### Searching crystals of space group Immm for a chosen formation energy

Which of 13 crystals of space group Immm has a formation energy of -2.970 eV/atom, within 0.100 eV/atom? We answer this by calculating the formation energy with MACE-MPA-0+D3(BJ) in MACE 0.3.16, one candidate after the other. For each candidate, the mean nearest-neighbour distance is already available from earlier calculations. The values are as follows.

| candidate | mean nearest-neighbour distance (Å) |
|---|---|
| Mg2SnS3 | 2.59 |
| Sc3Al2N5 | 2.12 |
| HfSi3O8 | 1.81 |
| BaSr3O8 | 1.87 |
| Mg2SnSe3 | 2.73 |
| SiSn3O8 | 1.91 |
| SrCa2O3 | 2.33 |
| HfSn3O8 | 2.08 |
| YSc4N5 | 2.24 |
| YAl4N5 | 2.03 |
| Mg6SiGe2 | 2.71 |
| YGa4N5 | 2.10 |
| YSc2In2N5 | 2.27 |

Among crystals of space group Immm, a larger mean nearest-neighbour distance has mostly gone with a higher formation energy in earlier results, and the search uses this to choose the next candidate. The search begins with Mg2SnS3, whose formation energy is -1.153 eV/atom. Too high, so we choose a smaller mean nearest-neighbour distance. The next candidate is SiSn3O8 (1.91 Å), which gives -2.095 eV/atom. The target lies below this result, so the search continues with HfSi3O8, which has a smaller mean nearest-neighbour distance of 1.81 Å. It yields -2.989 eV/atom. Since this matches -2.970 eV/atom within the tolerance, the search ends with this crystal.